## Finding the pressure that gives HfMoO5 (Pmn2_1) a target lattice parameter a

Target: a lattice parameter a of 3.778 Å ± 0.002 Å for HfMoO5 (Pmn2_1). The setting varied is pressure, and each run is a PET-OMAD-S calculation in UPET. The available settings are limited to 0, 2, 4 and 6 GPa.

At 0 GPa, the starting point, the result is 3.823 Å. The value so far is too high. Since pressure usually shortens the lattice parameters, the next run used 2 GPa, which gave 3.807 Å. A straight line through the last two runs reaches the target at about 5.6 GPa. The nearest available setting is 6 GPa, which gives 3.778 Å. The value is accepted, being within the tolerance, and the search ends.

For reference, the runs are summarised below in the order in which they were performed.

```
pressure (GPa)  a (Å)
0               3.823
2               3.807
6               3.778
```